Matching a specified minimum direct gap among crystals of space group C2/m that contain phosphorus

Target: minimum direct gap of 1.463 eV, tolerance 0.100 eV. Candidates: 11 crystals of space group C2/m that contain phosphorus. Method: HSE06@PBE. Program: GPAW. Calculations are made one candidate at a time. Prior to these calculations, all structures were relaxed with PBE.

For guidance, the previously known mean atomic mass of each candidate is listed.

```json
[
  {"candidate": "LiPS3", "mean atomic mass (u)": 26.8},
  {"candidate": "AgPS3", "mean atomic mass (u)": 47.0},
  {"candidate": "LiPSe2", "mean atomic mass (u)": 49.0},
  {"candidate": "Bi4PClO4", "mean atomic mass (u)": 96.6},
  {"candidate": "Y4PClO4", "mean atomic mass (u)": 48.6},
  {"candidate": "Ca4AsPI2", "mean atomic mass (u)": 65.0},
  {"candidate": "Zn2P2O7", "mean atomic mass (u)": 27.7},
  {"candidate": "Lu4PClO4", "mean atomic mass (u)": 83.0},
  {"candidate": "Ga2AsP", "mean atomic mass (u)": 61.3},
  {"candidate": "Sb4PClO4", "mean atomic mass (u)": 61.7},
  {"candidate": "Li2P3", "mean atomic mass (u)": 21.4}
]
```

Among crystals of space group C2/m that contain phosphorus, a higher mean atomic mass has mostly gone with a smaller minimum direct gap in earlier results. The next candidate is chosen on this basis. The search begins with LiPSe2, which gives 0.394 eV. Below target. Selecting a lower mean atomic mass: Zn2P2O7, mean atomic mass 27.7 u, result 6.113 eV. Linear estimate: target at mean atomic mass ≈ 45.0 u. Nearest remaining candidate: AgPS3, mean atomic mass 47.0 u. Result: 2.877 eV. To lower the result, Y4PClO4 is chosen, whose mean atomic mass is higher (48.6 u). Its value is 1.535 eV. This crystal is the one sought, and the search ends.